The target is a density of 6.492 g/cm³ for SiGeSn2O8 (Imm2), within 0.020 g/cm³. The setting to vary is biaxial strain in the (001) plane. Each run uses rigid-ion Morse in LAMMPS. The settings at which a calculation may be performed are restricted to -3.6, -2.4, -1.2 and 0 %.

Start at 0 %. The result is 6.173 g/cm³. So far the result was too low. It is known that stretching a crystal usually lowers its density. That pointed to −2.4 % as the next setting. The run gave 6.380 g/cm³. Draw a straight line through the last two results. It meets the target near −3.7 %. The closest setting is −3.6 %, which gives 6.479 g/cm³. This is within the tolerance. The search ends here.